**The share of S replaced by Se that gives CdS (zinc blende) a chosen volume per atom**

At which share of S replaced by Se does the volume per atom of CdS (zinc blende) reach 28.950 Å³? A deviation of 0.200 Å³ is allowed. The runs use r2SCAN in VASP. The settings at which a calculation may be performed are restricted to 0, 25, 50, 75 and 100 %.

The first run is at 25 %. It gives 26.346 Å³. This is too low. One run does not show which way to go. So the second run is at 75 %. It gives 28.074 Å³. The direction was right. The step was too short. So 100 % is next, and it gives 28.979 Å³. This is within the tolerance. The search ends here.

Here are all the runs described above. They are listed in the order they were made.

| share replaced (%) | volume per atom (Å³) |
|---|---|
| 25 | 26.346 |
| 75 | 28.074 |
| 100 | 28.979 |